# Screening of crystals of space group Pmm2 for a target isotopically pure lattice thermal conductivity at 300 K

Calculations with PBEsol in the unnamed plane-wave code are used to find, among 15 crystals of space group Pmm2, one with an isotopically pure lattice thermal conductivity at 300 K of 9.52 W/(m K) within 0.60 W/(m K). Each calculation treats a single candidate. The following table lists the candidates together with their Debye temperature, taken from earlier calculations.

```
candidate    elastic Debye temperature (K)
MgZn5S6                                350
CdHgSeS                                171
GaIn3Sb4                               203
Hg4SeS3                                158
In6Sb5P                                204
Zn3CdO4                                331
MgZn5Se6                               265
GaIn5SbP5                              277
Ga6Sb5P                                268
CaTi2PbO6                              371
MgZn5Te6                               215
SrTi2PbO6                              472
MgCdSeS                                228
Ga2In2Bi3As                            168
Ga2In2Sb3As                            228
```

The selection relies on a trend found earlier for crystals of space group Pmm2: a higher Debye temperature mostly accompanies a higher isotopically pure lattice thermal conductivity at 300 K.

1. For MgZn5S6, the first candidate, the calculation gives 20.56 W/(m K).
2. The value lies above the target. Choosing a lower Debye temperature, the next candidate is CdHgSeS at 171 K, giving 1.70 W/(m K).
3. Too low a result calls for a higher Debye temperature. The candidate GaIn5SbP5, at 277 K, gives 11.51 W/(m K).
4. A straight line through the two latest results reaches the target at a Debye temperature near 255 K. With 265 K, MgZn5Se6 is the nearest remaining candidate and gives 12.47 W/(m K).
5. Against the expected tendency, MgZn5Se6 lies further from the target than the previous candidate. The Debye temperature is thus not the only factor, and the search goes on. Since the value is too high, the search moves to a lower Debye temperature and takes MgZn5Te6 (215 K), which yields 12.52 W/(m K).
6. The rule of thumb fails for MgZn5Te6, whose result moved away from the target. Factors other than the Debye temperature evidently contribute, and further candidates are examined. Since the value is too high, the search moves to a lower Debye temperature and takes GaIn3Sb4 (203 K), which yields 9.23 W/(m K).

Since this crystal matches the target of 9.52 W/(m K), the search concludes with it.